For YRh3B (Pm-3m), the biaxial strain in the (110) plane that brings the density to 8.924 g/cm³ within 0.020 g/cm³ was sought through calculations with PBE in CP2K. No settings other than 0, +1.5, +3 and +4.5 % can be used in the calculations.

Initially, a value of 8.765 g/cm³ was obtained at +3 %. Because stretching a crystal usually lowers its density, a value that is too low indicates on which side the next setting should lie. Accordingly, +1.5 % was tried, with a result of 8.926 g/cm³. This lies within the tolerance, and the search was ended after two runs. Between the runs, exactly 8.924 g/cm³ is reached by interpolation at about +1.52 %.